## Identification of a crystal with a specified net spin moment per atom among crystals that contain chromium

This record covers a search among 10 crystals that contain chromium for a net spin moment per atom of 0.40 μB within 0.03 μB. The net spin moment per atom of each candidate was calculated individually, using PBEsol+U in VASP. Values of volume per atom for all candidates, taken from previous calculations, were as follows.

| candidate | volume per atom (Å³) |
|---|---|
| MgCr4CdSe8 (F-43m) | 22.291 |
| NaCrSe2 (R-3m) | 20.758 |
| CaY2CrO6 (R-3) | 12.575 |
| CaLa2CrO6 (R-3) | 12.993 |
| LiCrAsI (P3m1) | 21.599 |
| LiCrAsCl (P3m1) | 17.930 |
| Cr2CdSe4 (spinel) | 22.528 |
| LiCrAsBr (P3m1) | 19.345 |
| MgCr2Se4 (spinel) | 22.041 |
| CrPbO3 (cubic perovskite) | 11.401 |

Among crystals that contain chromium, earlier data showed volume per atom and net spin moment per atom mostly rising together: a larger volume per atom usually meant a larger net spin moment per atom. Candidates were picked accordingly. The initial candidate, LiCrAsI, yielded a net spin moment per atom of 0.75 μB. Since the value exceeded the target, LiCrAsCl was chosen for its smaller volume per atom of 17.930 Å³. The result was 0.80 μB. Against expectation from the volume per atom, the result for LiCrAsCl moved away from the target. The search was continued. With the result too high, the search moved to a smaller volume per atom: CrPbO3 (11.401 Å³), which gave 0.40 μB. The result met the target of 0.40 μB within the tolerance, so this was the crystal being sought.